This experiment searches 12 crystals of space group P4/mmm for a longitudinal speed of sound of 5.4 km/s, allowing 0.1 km/s either way. Each candidate is calculated separately with MACE-MPA-0, using MACE.

The mean nearest-neighbour distance of each candidate is known from earlier calculations and is listed in the table below.

```
candidate   mean nearest-neighbour distance (Å)
Al2CoCu                                  2.4918
HfRu2Ge                                  2.6871
BaCaTa2O6                                2.1908
Sr2TiSnO6                                2.1516
GaRh5P                                   2.4837
Co2PdRuSi8                               2.3436
ZrHfN2                                   2.2829
InPt2Ir                                  2.8384
NbCrCN                                   2.0911
Co2NiRu                                  2.5525
Ta4Co2WMo                                2.7244
Al2NiRh                                  2.5359
```

The choice of candidates is guided by a trend seen in earlier results for crystals of space group P4/mmm: where the mean nearest-neighbour distance is larger, the longitudinal speed of sound is mostly lower. The first run is for GaRh5P and gives 5.7 km/s. The value is too high. We move to a larger mean nearest-neighbour distance and take Co2NiRu (2.5525 Å), which gives 6.2 km/s. This runs against the rule of thumb: the result for Co2NiRu lies further from the target. The mean nearest-neighbour distance is therefore not the only thing that matters, and the search proceeds. Since the value is too high, the next crystal should have a larger mean nearest-neighbour distance. The choice is Ta4Co2WMo, at 2.7244 Å, and it yields 4.9 km/s. The straight line through the two latest results reaches the target at a mean nearest-neighbour distance near 2.6583 Å, so HfRu2Ge, at 2.6871 Å the nearest remaining choice, is calculated next. It gives 5.4 km/s. This crystal is the one that was looked for, so the search ends here.